Target for this search: a density of 2.569 g/cm³ for Si7C (P-43m), within 0.006 g/cm³, set by choosing the biaxial strain in the (111) plane. The runs are done with PBEsol in VASP. At present, the calculations can be carried out at -1.6, -0.8, 0, +0.8 and +1.6 % only.

The search begins at +0.8 %, which gives 2.488 g/cm³.

Our value at this stage is too low, and stretching a crystal usually lowers its density. The next setting is therefore 0 %, with a result of 2.518 g/cm³.

Following a linear estimate from the last two results, the target lies near -1.36 %, so the next run is at -1.6 %. It gives 2.580 g/cm³.

The results at -1.6 % and 0 % lie on either side of the target. A run at -0.8 %, between them, gives 2.549 g/cm³.

No available setting gives a result within the tolerance. The target 2.569 g/cm³ falls between the results for -1.6 % and -0.8 %, two neighbours, and -1.6 % comes closest at 2.580 g/cm³. Interpolating in a straight line gives about -1.32 %.